On finding a specified formation energy among crystals that contain antimony

Calculations with PBE+U in VASP are used to find, among 11 crystals that contain antimony, one with a formation energy of -0.75 eV/atom within 0.07 eV/atom. Each calculation treats a single candidate.

Values of the volume per atom are available for every candidate from prior calculations. They are given in the table.

```
candidate    structure  volume per atom (Å³)
Eu3Au3Sb4        I-43d                  27.5
Sr2FeSbO6         C2/m                  12.9
Lu3V2Sb3O14         C2                  12.3
Gd3Cu3Sb4        I-43d                  22.6
Ni4Sb2O9          P2_1                  13.4
GdTiSb3           Pbcm                  25.4
LiVSbO4         P4_322                  13.1
EuAu4Sb12         Im-3                  28.6
FeSb2O4       P4_2/mbc                  16.7
V2Sb2O7           Imma                  12.3
Ba5Mn2SbO10     I4/mmm                  16.5
```

The selection relies on a trend found earlier for crystals that contain antimony: a larger volume per atom mostly accompanies a higher formation energy.

1. Ba5Mn2SbO10 is calculated first and gives -2.51 eV/atom.
2. The value lies below the target. Choosing a larger volume per atom, the next candidate is EuAu4Sb12 at 28.6 Å³, giving -0.11 eV/atom.
3. A straight line through the last two results places the target at a volume per atom of about 25.4 Å³. Of the remaining candidates, GdTiSb3 comes nearest (25.4 Å³), and it gives -0.67 eV/atom.
4. Being above the target, the result points to a crystal with a smaller volume per atom. For Gd3Cu3Sb4, with 22.6 Å³, the calculation gives -0.72 eV/atom.

With this result the search among the crystals is complete, after four runs.